To find a crystal among 11 crystals of space group I-42m whose effective electron mass equals 0.304 mₑ within 0.020 mₑ, we calculated the effective electron mass candidate by candidate using PBEsol in the unnamed plane-wave code.

Values of the minimum direct gap for all candidates are available from earlier calculations and are listed below.

| candidate | minimum direct gap (eV) |
|---|---|
| Zn2GaCuS4 | 1.3 |
| Zn2AlAgSe4 | 1.0 |
| KLaTi2O6 | 2.0 |
| KTl2AsO4 | 0.9 |
| Zn2AlCuS4 | 1.7 |
| CaLi2SiO4 | 5.8 |
| Mg2InAgS4 | 1.6 |
| MgCu2SiS4 | 1.6 |
| AlAgHg2S4 | 0.5 |
| ZnGa2SnN4 | 0.7 |
| HfZnGa2N4 | 2.6 |

The choice of candidates was guided by earlier results for crystals of space group I-42m, in which a larger minimum direct gap mostly goes together with a larger effective electron mass.

We began with KLaTi2O6, for which the calculation yields 1.030 mₑ.

This is above the target, so we turned to a crystal with a smaller minimum direct gap, namely AlAgHg2S4 (0.5 eV), which gives 0.086 mₑ.

Going by a linear estimate through the last two results, the target lies at a minimum direct gap near 0.8 eV. Among the remaining crystals, KTl2AsO4 is closest with 0.9 eV, and it gives 0.507 mₑ.

A straight line through the last two results puts the target at a minimum direct gap of about 0.7 eV. Of those left, ZnGa2SnN4 comes nearest (0.7 eV), and it gives 0.087 mₑ.

With the aim of reaching 0.304 mₑ, the search was guided by a rule that, together with the values computed so far, narrows the minimum direct gap of the wanted crystal to between 0.7 eV and 0.9 eV. Since no candidate left untried has a minimum direct gap in this window, the search stops at this point. In four runs, the nearest value was 0.507 mₑ, found for KTl2AsO4.